For MgO (rock salt), we want the strain along [001] under uniaxial stress at which its band gap equals 5.78 eV within 0.01 eV. Runs with r2SCAN in VASP settle this. Calculations were possible only at -1, 0, +1 and +2 %.

Our first run is at 0 %, and it comes out at 5.73 eV. Since the value is too low and one run leaves the direction open, we add a run at +2 %, giving 5.58 eV. A straight line through the last two runs reaches the target at about −0.7 %. The nearest available setting is −1 %, which gives 5.78 eV. The result is within the tolerance, so the search is complete after three runs in total.